**Finding the strain along [1-100] under uniaxial stress that gives Zr3Ta2CrC6 (P3m1) the wanted volume per atom**

Calculations with Quantum ESPRESSO at the PBEsol level are employed to determine the strain along [1-100] under uniaxial stress at which the volume per atom of Zr3Ta2CrC6 (P3m1) equals 11.20 Å³ within 0.01 Å³. Because runs can be performed only at -3.6, -2.4, -1.2 and 0 %, the discussion that follows is confined to these settings.

At 0 %, the initial calculation yields 11.34 Å³. The result so far was too high, and since stretching a crystal usually gives it more volume, the next run used -2.4 %, which gave 11.20 Å³. This value is within the tolerance of the target, so no further runs were needed, and the search was complete after two runs.